## Finding the strain along [001] under uniaxial stress that gives W3MoO12 (Pmm2) a target uniaxial stress

We look for the strain along [001] under uniaxial stress at which W3MoO12 (Pmm2) has a uniaxial stress of -3.1 GPa, within 0.6 GPa, and run PBEsol calculations in VASP to find it. The data set contains runs at -3, -1.5, +1.5 and +3 % only.

We start at -3 % and obtain -7.7 GPa. The value so far is too low. Since more stretching needs more tensile stress, the search moves to +1.5 %, which gives 2.2 GPa. A linear estimate from the last two runs puts the target near -0.9 %. We run at -1.5 %, the closest setting available, and obtain -3.2 GPa. That matches the target of -3.1 GPa within the tolerance, and the search ends after three runs.

The table below lists every run described above, in the order we made them.

<table>
<tr><th>strain (%)</th><th>uniaxial stress (GPa)</th></tr>
<tr><td>-3</td><td>-7.7</td></tr>
<tr><td>1.5</td><td>2.2</td></tr>
<tr><td>-1.5</td><td>-3.2</td></tr>
</table>